Determination of the thickness of a film with (110) faces at which ZnCu (CsCl type) attains a given density of states near the Fermi level

Calculations with revPBE+D3(BJ) in VASP are used to determine the thickness of a film with (110) faces at which the density of states near the Fermi level of ZnCu (CsCl type) equals 0.358 states/eV per atom, within 0.004 states/eV per atom. The crystal structures had been relaxed with PBE before these calculations were made. Only a limited set of settings is available for the calculations, namely 6.3, 10.5, 14.7 and 18.8 Å.

The search is begun at 6.3 Å, where 0.372 states/eV per atom is found. The first run was made at the extreme setting, and the value obtained is too high. Only settings on one side remain, so 14.7 Å is taken next. It gives 0.307 states/eV per atom. The results at 6.3 Å and 14.7 Å bracket the target. A run is therefore made at 10.5 Å, between the two, and 0.361 states/eV per atom is found. The target of 0.358 states/eV per atom is thus met within the tolerance, and the search is complete after three runs.